The pressure required for a target volume per atom of GaCdCuO3 (P3m1)

Which pressure gives GaCdCuO3 (P3m1) a volume per atom of 10.29 Å³, within 0.04 Å³? Runs with PET-MAD-S 1.6 in UPET settle the question. Calculations are available only at the following settings: 0, 4, 8 and 12 GPa.

Starting at 0 GPa, the value comes out as 11.02 Å³. Because pressure lowers the volume per atom and the value so far is too high, 8 GPa is the setting to try next. It gives 10.49 Å³. A straight line through the last two runs reaches the target at about 11.0 GPa. The nearest available setting, 12 GPa, gives 10.28 Å³. The value falls inside the tolerance around the target, 10.29 Å³, and the search ends.